**Strain along [110] under uniaxial stress needed for a target mean nearest-neighbour distance in Sr3Ru2O7 (I4/mmm)**

Target: a mean nearest-neighbour distance of 2.1327 Å for Sr3Ru2O7 (I4/mmm), within 0.0004 Å. Setting varied: strain along [110] under uniaxial stress. Method: PBE in VASP 6.6.1. The data set covers -2.25, -1.5, -0.75 and 0 % and no other settings.

At 0 %, the first run gives 2.1379 Å. The last value was too high. It is known that stretching a crystal usually moves its atoms apart. The next run therefore uses -1.5 %, and the result is 2.1326 Å.

This matches the target of 2.1327 Å within the tolerance. The search stops after two runs. An interpolation between the runs gives exactly 2.1327 Å at about -1.472 %.